# InSb (zinc blende): dependence of the mean nearest-neighbour distance on biaxial strain in the (110) plane

The aim is to find the biaxial strain in the (110) plane at which the mean nearest-neighbour distance of InSb (zinc blende) equals 2.852 Å to within 0.002 Å. Calculations were performed with r2SCAN in VASP 6.6.1. Calculations are available only at -1.6, -0.8, 0, +0.8 and +1.6 %.

At 0 %, the first calculation yields 2.840 Å. The value obtained so far is too low, and stretching a crystal usually moves its atoms apart. The search therefore moved to +1.6 %, where the result is 2.852 Å. This value lies within the tolerance of the target, and the search stops here.